Question: what pressure gives In2SeS (P3m1) a density of 5.3 g/cm³, within 0.1 g/cm³? The runs below use PBE+D3(BJ) as implemented in the unnamed code. Runs are available at 0, 1.5, 3 and 4.5 GPa and at no other settings.

Run one, at 4.5 GPa: 5.7 g/cm³. My current result is too high, and pressure raises the density. I therefore chose 1.5 GPa and obtained 5.3 g/cm³. This result lies within the tolerance of the target, and I stop after two runs.